Biaxial strain in the (0001) plane as a control on the volume per atom of ZnS (wurtzite)

Using PET-OMat-S in UPET 0.3.1, we look for the biaxial strain in the (0001) plane that brings the volume per atom of ZnS (wurtzite) to 20.86 Å³, within 0.03 Å³. Runs are available at 0, +0.75, +1.5 and +2.25 % and at no other setting, so the answer must be one of these.

A first calculation at 0 % gives 20.23 Å³. The value so far is too low. Since stretching a crystal usually gives it more volume, we move to +1.5 %, which gives 20.66 Å³.

A linear estimate from the last two runs points to about +2.20 %. We run at +2.25 %, the closest setting we have, and get 20.88 Å³. With this value inside the tolerance, the search is complete after three runs.